This search varies the biaxial strain in the (001) plane for PbTiO3 (Amm2). The target is an in-plane stress of -6.29 GPa, give or take 0.60 GPa. The calculations use MACE-MPA-0 in MACE. Runs are possible only at -2, -1, +1 and +2 %.

We start at -1 %. The result is -3.02 GPa.

The current value is too high. The next setting follows from physics, because more stretching needs more tensile stress. We choose -2 %. It yields -6.25 GPa.

This falls within the tolerance of the target value, -6.29 GPa. The search ends after two runs.